The question is which of 9 films with (11-20) faces has an electron affinity of 2.9 eV, to within 0.1 eV. The electron affinity is calculated for one candidate at a time with revPBE in GPAW. The crystal structures had been relaxed beforehand with PBEsol.

The band gap of each candidate is known from earlier calculations:

```json
[
  {"candidate": "VInC2(11-20)", "crystal structure": "R3m", "film": "6.8 Å", "band gap (eV)": 0.206},
  {"candidate": "CsRbSnF6(11-20)", "crystal structure": "P3m1", "film": "9.3 Å", "band gap (eV)": 4.949},
  {"candidate": "CdSiP2(11-20)", "crystal structure": "R3m", "film": "7.8 Å", "band gap (eV)": 0.534},
  {"candidate": "ZnHgSe2(11-20)", "crystal structure": "P3m1", "film": "6.2 Å", "band gap (eV)": 1.644},
  {"candidate": "In3SbP2(11-20)", "crystal structure": "P3m1", "film": "8.6 Å", "band gap (eV)": 1.162},
  {"candidate": "ZnHgS2(11-20)", "crystal structure": "P3m1", "film": "7.9 Å", "band gap (eV)": 1.691},
  {"candidate": "ZnCdTeSe(11-20)", "crystal structure": "P3m1", "film": "6.4 Å", "band gap (eV)": 1.986},
  {"candidate": "MgZn2HgS4(11-20)", "crystal structure": "P3m1", "film": "9.8 Å", "band gap (eV)": 1.950},
  {"candidate": "AlGaSbP(11-20)", "crystal structure": "R3m", "film": "8.2 Å", "band gap (eV)": 0.918}
]
```

For films with (11-20) faces, earlier data show a smaller electron affinity mostly accompanying a larger band gap. That trend informs which candidate comes next.

First up is VInC2(11-20), which gives 3.7 eV. That is too high, so a crystal with a larger band gap is next: MgZn2HgS4(11-20), whose band gap is 1.950 eV. It gives 3.9 eV. With MgZn2HgS4(11-20) the value moved away from the target rather than towards it, which shows that band gap is not the whole story. The search continues. Since that is too high, CsRbSnF6(11-20) is run next for its larger band gap (4.949 eV). It gives 2.9 eV. That matches the target of 2.9 eV. Search closed after three runs.